Search over pressure for a target minimum direct gap in SrTe (rock salt)

At which pressure does the minimum direct gap of SrTe (rock salt) come to 2.26 eV, within 0.01 eV? Calculations with PBEsol in VASP give the answer. Calculations are available only at the following settings: 0, 1, 2 and 4 GPa.

At 0 GPa, the first run gives 2.32 eV. With the first run at the edge of the range and its value too high, there is just one direction left. We continue with 2 GPa and obtain 2.21 eV. A straight line through the two latest points meets the target at roughly 1.1 GPa, so the next run is at the nearest available setting, 1 GPa. It yields 2.26 eV. The target is reached at 1 GPa, where the value is 2.26 eV. That took three runs altogether.